One candidate at a time, the density of 13 crystals that contain thulium is calculated with MACE-MPA-0 in MACE until one comes to 9.3 g/cm³, within 0.1 g/cm³.

Known values of mean atomic mass for the candidates:

| candidate | mean atomic mass (u) |
|---|---|
| TmAs (rock salt) | 122 |
| TmSb (NiAs type) | 145 |
| TmCd (CsCl type) | 141 |
| TmMg3 (Cu3Au type) | 60 |
| TmSc (WC type) | 107 |
| TmNi2Si2 (I4/mmm) | 68 |
| TmAgGe (P-62m) | 116 |
| TmLuIn2 (Heusler) | 143 |
| TmP (rock salt) | 100 |
| TmInAg2 (Heusler) | 125 |
| TmYAg2 (Heusler) | 118 |
| TmCo2Si2 (I4/mmm) | 69 |
| TmSb (rock salt) | 145 |

For crystals that contain thulium, previous results link a higher mean atomic mass to a higher density in most cases, which informs the next choice. Starting with TmAs gives a density of 8.5 g/cm³. Too low. The next choice is TmCd, whose mean atomic mass is higher at 141 u. It yields 9.2 g/cm³. This crystal meets the criterion, so no further candidates are checked.